### Target effective hole mass within a group of crystals that contain arsenic

Target: an effective hole mass of 0.193 mₑ, within 0.010 mₑ. Candidates: 9 crystals that contain arsenic. Each is calculated in turn with r2SCAN in GPAW 26.7.0.

The table below gives the band gap of every candidate. These values come from earlier calculations.

```json
[
  {"candidate": "Al3Ga4As7 (Cm)", "band gap (eV)": 1.63},
  {"candidate": "AlGaIn2Sb2As2 (P-4m2)", "band gap (eV)": 0.37},
  {"candidate": "Al8AsP7 (Cm)", "band gap (eV)": 1.83},
  {"candidate": "Al4AsP3 (P-43m)", "band gap (eV)": 1.64},
  {"candidate": "AlGa2In2SbAs4 (Cm)", "band gap (eV)": 0.65},
  {"candidate": "In6SbAsP4 (Cm)", "band gap (eV)": 0.44},
  {"candidate": "Al4Bi2SbAs (P-42m)", "band gap (eV)": 0.80},
  {"candidate": "BAs (wurtzite)", "band gap (eV)": 1.33},
  {"candidate": "Tl3AsSeS2 (Cm)", "band gap (eV)": 1.23}
]
```

In earlier data on crystals that contain arsenic, candidates whose band gap is larger mostly also have an effective hole mass that is larger. The next pick relies on this.

The first candidate is In6SbAsP4. Its effective hole mass is 0.099 mₑ. That is too low. So the next candidate has a larger band gap: Al4Bi2SbAs, with 0.80 eV. It gives 0.129 mₑ. The last two results, joined by a straight line, point to a band gap of about 1.57 eV. Al3Ga4As7, at 1.63 eV, is the closest left. It gives 0.188 mₑ. This crystal meets the target. Done.